For AlCuAgPt (Pmmm), the aim is a uniaxial stress of 0.367 GPa within 0.090 GPa. The strain along [010] under uniaxial stress is varied, and each setting is calculated with optB88-vdW in CP2K. The available settings for this search are -1.6, -0.8, +0.8 and +1.6 %, so the answer has to be taken from these alone.

The initial setting is +1.6 %, and it gives 0.858 GPa. With the value too high, the choice of the next setting follows from the fact that more stretching needs more tensile stress. Accordingly, +0.8 % is tried next, and it yields 0.418 GPa. Since this matches the target of 0.367 GPa within the tolerance, no further runs are needed.